Here the biaxial strain in the (0001) plane serves as the setting to be tuned. The goal is a density of 7.176 g/cm³ for TiTaSi2 (R-3m), within 0.010 g/cm³, as calculated with MACE-MPA-0 in MACE. Only the settings -1, 0, +1 and +2 % are accessible in the calculations.

The search begins at 0 %, which gives 7.250 g/cm³.
The last result was too high. The correction follows from the fact that stretching a crystal usually lowers its density. The next run was made at +2 %. This gave 7.117 g/cm³.
The last two runs suggest, by a linear estimate, a setting of about +1.1 %. The closest available one is +1 %. It gives 7.183 g/cm³.
This value is within the tolerance. The search ends after three runs.